Searching crystals that contain manganese for a target volume per atom

We look for a crystal with a volume per atom of 31.1 Å³, give or take 0.8 Å³, among 14 crystals that contain manganese. Each candidate is calculated in turn with PBE+D3(BJ) in VASP 6.6.1.

The table below lists the mean atomic mass of each candidate, which is already known.

| candidate | mean atomic mass (u) |
|---|---|
| MnAlGaSe4 (R3m) | 66.79 |
| Mn3CrO8 (R-3m) | 28.73 |
| MnPbF6 (P4/mmm) | 47.02 |
| MnBi2Te4 (R-3m) | 140.47 |
| MnO2 (P-3m1) | 28.98 |
| MnInBiTe4 (R3m) | 127.02 |
| MnS2 (P-1) | 39.69 |
| MgMnPCl (R3m) | 36.42 |
| MnO2 (Pnnm) | 28.98 |
| Mn2CrO6 (Cmce) | 28.65 |
| MnAg2SiO4 (P-3m1) | 45.34 |
| MnBiSbTe4 (R3m) | 128.01 |
| MnCl2 (P4_2/nmc) | 41.95 |
| VMn2SbTe5 (P3m1) | 102.29 |

Earlier results suggest a useful rule for crystals that contain manganese: those with a higher mean atomic mass mostly have a larger volume per atom. The search followed this rule.

We start with MnCl2, which gives 25.6 Å³. To bring the value up, we take MnAlGaSe4, which has a higher mean atomic mass (66.79 u). This gives 23.2 Å³. MnAlGaSe4 did not behave as the rule of thumb predicts, so the mean atomic mass is not all that counts. The search continues from here. Since the value is too low, the next choice is VMn2SbTe5, with a higher mean atomic mass of 102.29 u. Its result is 25.3 Å³. The result is below the target. We therefore pick MnBiSbTe4, whose mean atomic mass is higher at 128.01 u, and obtain 29.8 Å³. The next candidate is chosen with a straight line through the last two results, which meets the target at a mean atomic mass of about 135.44 u. This is closest to MnBi2Te4 (140.47 u), which gives 30.5 Å³. That matches the target of 31.1 Å³, and the search stops after five runs.